We want a crystal with an ionisation energy of 6.376 eV, give or take 0.060 eV, from a set of 10 films with (11-20) faces. Each candidate gets its own PBEsol+D3(BJ) calculation in SIESTA. The structures come from an earlier relaxation with r2SCAN. We have the band gap for all candidates from earlier calculations. They are listed here.

```
candidate          crystal structure             film  band gap (eV)
In5Sb2AsP2(11-20)                R3m            8.7 Å           0.97
MgSiO3(11-20)                    R3c            9.7 Å           3.54
Al3GaP2N2(11-20)                P3m1            8.7 Å           1.00
AlIn2P2N(11-20)                 P3m1            7.7 Å           0.97
GaInS3(11-20)                    R3c            6.4 Å           1.18
InCdSbS(11-20)                   R3m            6.6 Å           1.21
Ge(11-20)                   P6_3/mmc  4.0 Å, H-capped           2.95
KIO3(11-20)                      R3m            9.2 Å           3.01
ZnSiO3(11-20)                    R3m           11.0 Å           2.85
Cd4HgS5(11-20)                   R3m            6.2 Å           1.75
```

In earlier results for films with (11-20) faces, the ionisation energy was mostly higher where the band gap was larger. This helps decide which candidate to try. Candidate one is Ge(11-20), which gives 5.335 eV. The result is too low. We move to MgSiO3(11-20), whose band gap is larger at 3.54 eV, and get 6.412 eV. This is the one. No further candidates are needed.